**Control of the volume per atom of Na2WO4 (spinel) by biaxial strain in the (001) plane**

PBE calculations with VASP locate the biaxial strain in the (001) plane giving Na2WO4 (spinel) a volume per atom of 14.289 Å³ (tolerance 0.020 Å³). The accessible settings are restricted to 0, +0.8, +1.6 and +2.4 %.

The first run, at 0 %, gives 14.131 Å³. The result so far is too low. Given that stretching a crystal usually gives it more volume, +0.8 % is run next and yields 14.281 Å³. This satisfies the tolerance, and the search is complete after two runs.